Which of 9 crystals of space group P-6 has a formation energy of -0.631 eV/atom, within 0.030 eV/atom? To find out, the formation energy is calculated with PBEsol in Quantum ESPRESSO for one candidate at a time.

Each candidate has a mean nearest-neighbour distance known from earlier calculations. These values appear in the following table.

```
candidate   mean nearest-neighbour distance (Å)
BaSrH3NO6                                 1.360
NbVN2                                     1.965
Pd6SiGe2                                  2.479
Ca3Ag3AsP2                                2.734
Hf6AlBSb                                  2.702
Ti6AlBSb                                  2.526
TaNb4VN6                                  2.062
Ta2MoN3                                   2.060
Pd6Si2Ge                                  2.476
```

Among crystals of space group P-6, a larger mean nearest-neighbour distance has mostly gone together with a higher formation energy in earlier results, and the search makes use of this.

A first calculation, for BaSrH3NO6, yields a formation energy of -1.656 eV/atom.

The result lies below the target. The next candidate therefore has a larger mean nearest-neighbour distance, namely Pd6Si2Ge at 2.476 Å, and gives -0.712 eV/atom.

The linear estimate from the last two results is a mean nearest-neighbour distance of about 2.572 Å. Closest to this among those left is Ti6AlBSb at 2.526 Å, giving -0.486 eV/atom.

With the last value too high, Pd6SiGe2 is taken next, as its mean nearest-neighbour distance (2.479 Å) is smaller. The calculation yields -0.636 eV/atom.

The crystal sought is therefore this one, found within the tolerance of the target after four runs.